Here is the question. Which of these 10 crystals of the CdI2 type has a basal-plane thermal expansion coefficient at 300 K of 27 ×10⁻⁶/K, within 1 ×10⁻⁶/K? We calculate the basal-plane thermal expansion coefficient at 300 K one candidate at a time, with PET-OMAD-S in UPET. Here is the Debye temperature of each candidate. We know these from earlier calculations.

| candidate | elastic Debye temperature (K) |
|---|---|
| BaGe2 | 242.82 |
| Ag2O | 259.45 |
| Ta2C | 374.21 |
| Ag2F | 233.11 |
| BaSi2 | 315.63 |
| SrGe2 | 254.45 |
| IrRu2 | 525.80 |
| V2C | 587.29 |
| PtRu2 | 432.48 |
| CaGe2 | 286.64 |

We can lean on earlier results for crystals of the CdI2 type. In those, the basal-plane thermal expansion coefficient at 300 K is mostly smaller where the Debye temperature is higher. So we pick candidates with that in mind.

We start with PtRu2. The result is 8 ×10⁻⁶/K. We fell short. So we pick Ag2O, which has a lower Debye temperature of 259.45 K. The result is -9 ×10⁻⁶/K. That is a step back. Ag2O moved away from the target, against the trend. So the Debye temperature alone does not decide it. We fell short. So we pick Ag2F, which has a lower Debye temperature of 233.11 K. The result is 27 ×10⁻⁶/K. This meets 27 ×10⁻⁶/K within the tolerance. So the search has found its crystal.